From a set of 9 crystals that contain oxygen, a crystal with a Young's modulus of 224.9 GPa, within 6.0 GPa, is to be found by successive MACE-MPA-0 calculations with MACE. Earlier calculations provide the formation energy of every candidate, and these values are collected below.

| candidate | structure | formation energy (eV/atom) |
|---|---|---|
| SiGeSnPbO8 | Pmmm | -1.637 |
| LuSc2AlO6 | R3 | -3.538 |
| BaSrLaRuO6 | R3 | -2.511 |
| Li2TaNbO6 | P4/m | -2.660 |
| BaCaSn2O6 | Fm-3m | -2.269 |
| GdTiSO2 | P4/mmm | -2.519 |
| KLi2Ta2Nb2AgO12 | R3 | -2.531 |
| Mg2ZnCdO4 | Amm2 | -2.017 |
| HfAg2PbO4 | P-3m1 | -1.447 |

The choice of candidates is guided by earlier results for crystals that contain oxygen, in which those with a higher formation energy mostly show a lower Young's modulus.

For BaSrLaRuO6, chosen as the starting candidate, the Young's modulus is found to be 107.8 GPa. The value falls short of the target, so a candidate with a lower formation energy is chosen. For LuSc2AlO6 (-3.538 eV/atom), 221.2 GPa is obtained. With this value, the target of 224.9 GPa is reached, and this crystal was taken as the answer after two runs.